Goal of this workflow: among 13 lead-doped crystals that contain sulfur, find one whose substitution energy is within 0.09 eV of 2.10 eV. The candidates are calculated one at a time in VASP at the PBE+D3(BJ) level.

Each candidate's distance to the site's neighbours is known from previous calculations and is listed below.

```
candidate       crystal structure                                                              defect  mean distance to neighbours (Å)
GaIn3Se3S                    P3m1  Pb-doped, +3% biaxial strain in the (0001) plane, cell of 32 atoms                           2.8594
VBiS4                       P-6m2                                          Pb-doped, cell of 24 atoms                           2.6920
GaIn3S4                      P3m1                                          Pb-doped, cell of 32 atoms                           2.7622
GaS                      P6_3/mmc  Pb-doped, +1% biaxial strain in the (0001) plane, cell of 32 atoms                           2.6735
BiSbTe2S                      R3m                                          Pb-doped, cell of 35 atoms                           3.0576
TaBiS4                      P-6m2                                          Pb-doped, cell of 24 atoms                           2.6899
GaInS2                     P6_3mc                                          Pb-doped, cell of 32 atoms                           2.7005
BiSBr                        Pnma                                          Pb-doped, cell of 24 atoms                           2.9063
Sb4SeS5                        Cm                                          Pb-doped, cell of 30 atoms                           2.9283
Al2SeS                        R3m                                          Pb-doped, cell of 28 atoms                           2.7400
Sb2SeSI2                   P2_1/m                                          Pb-doped, cell of 24 atoms                           2.8846
Al2Cu2Bi2S3Cl8             P6_3/m                                          Pb-doped, cell of 34 atoms                           2.9078
Al4Se3S                      P3m1  Pb-doped, +3% biaxial strain in the (0001) plane, cell of 32 atoms                           2.7603
```

The search draws on a trend seen in earlier results for lead-doped crystals that contain sulfur: a larger distance to the site's neighbours mostly comes with a lower substitution energy.

To begin, we calculate Pb-doped Sb2SeSI2 and obtain 0.18 eV.

Below target. Going to a smaller distance to the site's neighbours, we calculate Pb-doped GaS (2.6735 Å) and get 2.13 eV.

Since the value is within the tolerance, this is the crystal the search was meant to find.